Among 11 films that contain calcium, which one has a density of states near the Fermi level of 0.26 states/eV per atom? The tolerance is 0.05 states/eV per atom. Candidates are calculated one after another with PBEsol in Quantum ESPRESSO 7.5. Earlier calculations give the mean nearest-neighbour distance for every candidate. The following table lists them.

| candidate | crystal structure | film | mean nearest-neighbour distance (Å) |
|---|---|---|---|
| Ba2Ca3Si5(100) | – | 11 Å, Ba at the surface | 2.73 |
| Ca3Hg2(100) | P4/mbm | 4.2 Å | 3.06 |
| Ca2CuCl2O2(100) | I4/mmm | 5.7 Å | 2.28 |
| Ba2Ca3(110) | – | 10 Å, Ba at the surface | 3.80 |
| CaMnSi(100) | P4/nmm | 3.9 Å | 2.53 |
| BaSr2Ca(010) | – | 13 Å, Ca at the surface | 3.93 |
| Ca3La2(110) | – | 10 Å, La at the surface | 3.75 |
| CaPd2As2(100) | I4/mmm | 6.4 Å | 2.57 |
| CaHg(110) | CsCl type | 15.8 Å | 3.18 |
| CaBi2(001) | Cmcm | 9.0 Å | 3.12 |
| CaCoNiP2(100) | I-4m2 | 5.7 Å | 2.31 |

Earlier results indicate a rule for films that contain calcium. Those with a larger mean nearest-neighbour distance mostly show a higher density of states near the Fermi level. The search relies on this rule.

Candidate one is CaBi2(001). Its calculated density of states near the Fermi level is 0.43 states/eV per atom. The result exceeds the target. So we choose Ca3Hg2(100), whose mean nearest-neighbour distance is smaller at 3.06 Å. Its result is 0.85 states/eV per atom. Against the trend, Ca3Hg2(100) gives a result further from the target. The search goes on, with mean nearest-neighbour distance as a guide but not a rule. We need a lower value, so we choose CaMnSi(100), with a smaller mean nearest-neighbour distance of 2.53 Å. Its result is 0.90 states/eV per atom. CaMnSi(100) does not follow the rule of thumb. Its result lies further from the target, so other factors besides mean nearest-neighbour distance matter. With the value too high, Ca2CuCl2O2(100) is chosen next for its smaller mean nearest-neighbour distance of 2.28 Å. Its result is 0.27 states/eV per atom. This matches the target of 0.26 states/eV per atom within the tolerance. It is the crystal that was sought.